Setting the strain along [010] under uniaxial stress to reach a target band gap in TiO2 (C2/m)

The aim was a band gap of 2.665 eV for TiO2 (C2/m), within 0.008 eV, by varying the strain along [010] under uniaxial stress. Calculations used PBE in CP2K. Only -2, -1, 0, +1 and +2 % are available as settings for the runs.

At 0 %, the result is 2.729 eV.

Too high. The next run, at −1 %, shows which way to go: it gives 2.775 eV.

A straight line through the last two runs reaches the target at about +1.4 %. The nearest available setting is +1 %, which gives 2.687 eV.

The step was in the right direction but too short. A run at +2 % gives 2.649 eV.

No available setting reaches 2.665 eV within the tolerance. The two neighbouring settings +1 % and +2 % give results on either side of it. Of these, +2 % is closer, with 2.649 eV. Linear interpolation places the target at about +1.6 %.